Which of 12 crystals of two elements has a density of 2.210 g/cm³, within 0.200 g/cm³? The density is calculated with BLYP+D4 in VASP, one candidate at a time.

The table below gives the known mean atomic mass of each candidate.

```
candidate	mean atomic mass (u)
HfO2 (rutile)	70
AlRu (CsCl type)	64
CuI (zinc blende)	95
WC (Cmmm)	98
Fe2O3 (R-3c)	32
TiC (rock salt)	30
PbF2 (fluorite)	82
TaSi2 (P6_422)	79
MnO2 (P-3m1)	29
PbSe (rock salt)	143
LiCl (rock salt)	21
MoS2 (R3m)	53
```

Earlier work on crystals of two elements shows a trend. A higher mean atomic mass mostly comes with a higher density. The next candidate is chosen with this in mind.

First comes PbSe. Its result is 7.488 g/cm³.

The result is too high. We turn to a lower mean atomic mass and choose TaSi2 (79 u). It yields 8.929 g/cm³.

TaSi2 does not follow the rule of thumb. Its result is further from the target. Other factors besides the mean atomic mass must matter. We go on. Since the result is too high, LiCl comes next. Its mean atomic mass of 21 u is lower. The calculation gives 2.124 g/cm³.

This is the crystal that was looked for. The search took three runs.